Matching of a target bulk modulus within a set of crystals that contain titanium

Among 14 crystals that contain titanium, the one with a bulk modulus of 106.28 GPa, within 6.00 GPa, is sought. The bulk modulus is calculated for one candidate at a time with PET-MAD-S 1.6 in UPET.

Earlier calculations provide the formation energy of every candidate, as summarised in the table below.

```
candidate	structure	formation energy (eV/atom)
Ti6V3WSi6	P312	-0.7723
TiTaSi2	Pmmm	-0.3666
Ti6CN5	P-3m1	-1.8510
ZrHfTi2N4	Pmm2	-1.8830
TiVSi4	C2/m	-0.4308
HfTiSiC	Pmc2_1	-0.4385
TiTa2NbN4	R3m	-1.2990
ZrHfTiN3	P3m1	-1.9425
HfTi8	Amm2	0.0138
Ti3Cu4W	I4mm	-0.0369
ZrTi2Zn2Sn2	Fmmm	-0.3656
TiTaRe2	P2/m	-0.3144
Zr2TiWSi8	C222	-0.4123
TiVW2C2	Pm	-0.4492
```

Candidates were chosen with reference to earlier results for crystals that contain titanium, which show that a higher formation energy mostly goes with a lower bulk modulus.

The search is started with Ti6CN5, which gives 252.12 GPa. A crystal with a higher formation energy is required because the result lies above the target. HfTi8, with a formation energy of 0.0138 eV/atom, is calculated next and gives 103.77 GPa. This crystal is thus the one sought, and no further candidates were calculated. In total, two runs were made.